We search 11 crystals of space group Imm2 for one with a maximum zone-centre phonon frequency without LO shift of 312 cm⁻¹, within 10 cm⁻¹, computing candidates one by one with PBEsol in the unnamed plane-wave code.

Earlier calculations give the mean nearest-neighbour distance of each candidate, listed below.

```
candidate    mean nearest-neighbour distance (Å)
Mg2Zn2CdS5                                2.3941
Zn3Te2Se                                  2.5061
Ga3Sb2As                                  2.5204
Cu2GeO3                                   1.8310
Mg2Zn2CdTe5                               2.7138
CuSi2P3                                   2.2281
Al3Sb2As                                  2.5325
In3Sb2As                                  2.7015
Mg2ZnCd2S5                                2.4282
Ga2Te3                                    2.5976
In5As4P                                   2.6010
```

The choice is guided by earlier results for crystals of space group Imm2: where the mean nearest-neighbour distance is larger, the maximum zone-centre phonon frequency without LO shift is mostly lower. First up is Mg2Zn2CdS5: 391 cm⁻¹. The value lies above the target. Next is Al3Sb2As, whose mean nearest-neighbour distance of 2.5325 Å is larger, and it gives 342 cm⁻¹. A straight line through the last two results puts the target at a mean nearest-neighbour distance of about 2.6172 Å. Of the candidates left, In5As4P comes nearest with 2.6010 Å, and it gives 307 cm⁻¹. The search is therefore over: this crystal meets 312 cm⁻¹.